Matching a target Debye temperature within crystals of space group Pm-3m

To find which of 12 crystals of space group Pm-3m has a Debye temperature of 232.5 K within 10.0 K, candidates are calculated one at a time with PET-OMAD-S in UPET 0.3.1. Earlier calculations provide the volume per atom for all candidates, shown in the table.

```
candidate  volume per atom (Å³)
KLi3I4                    31.32
Sr3CaS4                   25.62
Zr3TiC4                   12.09
La3ScP4                   25.14
Na3LiBr4                  24.72
Hf3TiN4                   10.90
Na4HI3                    30.27
Ba3PbTe4                  39.93
CdPb3Se4                  27.01
Rb3LiI4                   44.40
K4Br3Cl                   34.04
CsK3H4                    24.75
```

The choice is guided by a trend seen in earlier results for crystals of space group Pm-3m: those with a larger volume per atom mostly show a lower Debye temperature.

Starting with CsK3H4, the Debye temperature comes out at 219.6 K.

Since the value is too low, the search turns to a smaller volume per atom, choosing Na3LiBr4 (24.72 Å³). It gives 227.2 K.

This crystal is the one that was looked for, so the search ends after two runs.